### Matching a target bulk modulus within crystals of four elements

Which of 10 crystals of four elements has a bulk modulus of 245 GPa, within 7 GPa? The bulk modulus is calculated with MACE-MPA-0+D3(BJ) in MACE 0.3.16, one candidate at a time. Earlier calculations give the following values of volume per atom for the candidates.

```json
[
  {"candidate": "TaNbAg2O6 (R-3)", "volume per atom (Å³)": 12.31},
  {"candidate": "YSc2Al2N5 (R3m)", "volume per atom (Å³)": 10.64},
  {"candidate": "AlIn3Hg2Te8 (C2)", "volume per atom (Å³)": 34.32},
  {"candidate": "SiGeBi2Te6 (P31m)", "volume per atom (Å³)": 32.07},
  {"candidate": "LuYTa2O8 (P2)", "volume per atom (Å³)": 12.12},
  {"candidate": "Si2GeSnO8 (Pm)", "volume per atom (Å³)": 9.39},
  {"candidate": "ZrHf4Ti3S16 (P-3m1)", "volume per atom (Å³)": 20.77},
  {"candidate": "HfCd2GeO6 (R3)", "volume per atom (Å³)": 11.62},
  {"candidate": "YScInN3 (P3m1)", "volume per atom (Å³)": 12.77},
  {"candidate": "ScAlIn2N4 (P-42m)", "volume per atom (Å³)": 13.83}
]
```

For crystals of four elements, earlier results suggest that a larger volume per atom usually comes with a lower bulk modulus, so the choice follows that trend.

We start with TaNbAg2O6, which gives 180 GPa. This is too low, so a crystal with a smaller volume per atom is taken next: Si2GeSnO8, with 9.39 Å³. It gives 240 GPa. This crystal is the one sought, and the search ends.